We search 11 crystals of space group P2/m for one with a volume per atom of 16.128 Å³, within 0.400 Å³. Each candidate is calculated in turn with PET-OMAD-S in UPET 0.3.1.

The mean atomic mass is already known for every candidate and is listed below.

```
candidate,mean atomic mass (u)
TiNb2Re,104.97
HfTiRu2O8,46.37
CuAu3Sn4,141.16
TaW3Si8,79.76
Sc4Ga3InN8,38.49
YSc2N3,36.81
TiTa2NbN4,69.84
Al6Cu2Ag,44.09
TaNbSb4,126.82
SiGe3O8,31.16
HfTa2NbC4,85.17
```

Earlier results for crystals of space group P2/m show that those with a higher mean atomic mass mostly have a larger volume per atom. This guides the choice of candidates. The first candidate is Sc4Ga3InN8, and its volume per atom comes out as 10.860 Å³. We need a higher value, so we choose HfTa2NbC4 with its higher mean atomic mass of 85.17 u. It gives 11.236 Å³. This is too low, so we go to a crystal with a higher mean atomic mass: TaNbSb4, whose mean atomic mass is 126.82 u. It gives 22.166 Å³. A linear estimate from the last two results places the target near a mean atomic mass of 103.81 u. The closest remaining candidate is TiNb2Re, with 104.97 u. It gives 16.201 Å³. The search ends here, since this crystal is the one sought.